# Search over strain along [11-20] under uniaxial stress for a target mean nearest-neighbour distance in InGaZnO4 (R3m)

Using LC-ωPBE in the unnamed code, the strain along [11-20] under uniaxial stress is varied until the mean nearest-neighbour distance of InGaZnO4 (R3m) lies within 0.001 Å of 1.968 Å. Runs are possible at -4.5, -3, -1.5 and 0 % only, so the answer has to be one of these settings.

A first run is made at 0 % and gives 1.971 Å. With the value too high, the choice of the next setting follows from the fact that stretching a crystal usually moves its atoms apart. It is -3 %, with a result of 1.964 Å.

According to a straight line through the two latest runs, the target should be met near -1.3 %. The nearest setting, -1.5 %, gives 1.968 Å. Here the target of 1.968 Å is met within the tolerance, after three runs in total.